We searched for the biaxial strain in the plane normal to [001] that brings the energy above the undeformed crystal of ZnSiP2 (chalcopyrite) to 16 meV/atom within 1 meV/atom, using PBEsol in the unnamed code. The calculations are limited to -3, -2.25, -1.5 and −0.75 %.

The run at −1.5 % comes first and gives 4 meV/atom. The value so far is too low. Since the energy rises as the crystal is deformed further, the next setting is −2.25 %, which gives 9 meV/atom. Still short of the target after the last step, we go further to −3 %, which yields 16 meV/atom. The result is within tolerance, which ends the search after three runs.